## Matching a target formation energy among crystals of space group Imm2

The question is which of the 12 crystals of space group Imm2 reaches a formation energy of -0.3564 eV/atom within 0.0400 eV/atom. Each candidate gets its own calculation with r2SCAN in the unnamed code. Earlier calculations provide the volume per atom of every candidate. The table shows them.

```
candidate       volume per atom (Å³)
Hg5TeSe3S                      29.95
ZrMo2CN2                       11.09
Na2LiLu3Rh3Sb3                 18.43
HfAu7Pt                        17.61
MgZn4S4O                       18.02
Zn3SeS2                        20.57
AlGa2AsN2                      14.25
TiTaN2                         10.26
TaNb2CN2                       10.97
Cd5TeSe3S                      29.31
Zn5TeSe3S                      23.17
Cu2GeTe3                       26.81
```

The candidates are crystals of space group Imm2. In earlier results for such crystals, a larger volume per atom mostly went with a higher formation energy. This rule guides the search.

First comes Zn5TeSe3S, with a formation energy of -0.7941 eV/atom. This is below the target. A candidate with a larger volume per atom is needed, and Hg5TeSe3S (29.95 Å³) is chosen. It gives -0.2258 eV/atom. A straight line through the last two results reaches the target at a volume per atom near 28.39 Å³. The closest candidate still left is Cd5TeSe3S (29.31 Å³), which gives -0.7215 eV/atom. After three runs, the search stops here. The wanted crystal should have a volume per atom from 29.31 Å³ to 29.95 Å³. This follows from the results so far and the search rule. No remaining candidate lies in that window. The closest result was for Hg5TeSe3S, with -0.2258 eV/atom.